The aim is to find the strain along [110] under uniaxial stress that brings the transverse strain of NbP (I4_1md) to 0.369 % with a tolerance of 0.040 %. Calculations are carried out at the r2SCAN level in VASP 6.6.1. The search is restricted to the discrete settings -1.6, -0.8, +0.8 and +1.6 %.

A first run is performed at +0.8 % and gives -0.166 %. The present value is too low. Because a crystal that is stretched in one direction usually shrinks across it, the appropriate next setting is -0.8 %, and this yields 0.182 %.

A straight line through the last two runs reaches the target at approximately -1.66 %. The nearest available setting, -1.6 %, gives 0.387 %. This value meets the target within the tolerance, and no further calculations are required.